## Search across crystals that contain sulfur for a given maximum zone-centre phonon frequency without LO shift

The aim is to find, among 15 crystals that contain sulfur, one with a maximum zone-centre phonon frequency without LO shift of 275 cm⁻¹ within 8 cm⁻¹. Candidates are calculated one by one using LDA in SIESTA 5.4.2. The table below gives the known mean atomic mass of every candidate.

| candidate | mean atomic mass (u) |
|---|---|
| Al2SeS2 (P-3m1) | 39 |
| ZnHgS2 (P6_3mc) | 83 |
| LiAlS2 (I-42d) | 25 |
| WTeS (P-3m1) | 114 |
| Na2Li2SeS (R3m) | 28 |
| SnS2 (Fd-3m) | 61 |
| HfSnSe2S2 (Pm) | 87 |
| Pt2TeS (R3m) | 137 |
| LiInS2 (P3m1) | 46 |
| WMoS4 (P-6m2) | 68 |
| SrGeS3 (cubic perovskite) | 51 |
| TiS2 (CdI2 type) | 37 |
| Sn3TeSeS (P3m1) | 99 |
| InS (P6_3/mmc) | 73 |
| MgPbS2 (R-3m) | 74 |

In earlier results for crystals that contain sulfur, crystals whose mean atomic mass is higher mostly have a maximum zone-centre phonon frequency without LO shift that is lower. This trend steers the search.

We begin with LiAlS2, which gives 449 cm⁻¹. Since the value is too high, ZnHgS2 is tried next because of its higher mean atomic mass of 83 u. Its result is 345 cm⁻¹. The last two results, joined by a straight line, indicate a mean atomic mass of around 122 u. The closest candidate still available is WTeS (114 u). Its result is 405 cm⁻¹. The rule of thumb fails for WTeS, whose result lies further from the target. The mean atomic mass alone does not decide the outcome, and the search carries on. As the value exceeds the target, a crystal with a higher mean atomic mass is chosen next. This is Pt2TeS, at 137 u, and the result is 270 cm⁻¹. This crystal meets the target of 275 cm⁻¹, which concludes the search after four runs.